Exercise: at which pressure does the lattice parameter b of PtWS4 (P2/m) reach 3.4578 Å, within 0.0009 Å? We answer this with rVV10 calculations in the unnamed code. Consider only 0, 0.5, 1 and 1.5 GPa, since runs at any other setting are not possible here.

At 0 GPa, the calculation yields 3.4704 Å.

With the value too high, the next setting is chosen on the side indicated by the fact that pressure usually shortens the lattice parameters. This is 1 GPa, and the result is 3.4583 Å. This lies within the tolerance, and the search ends.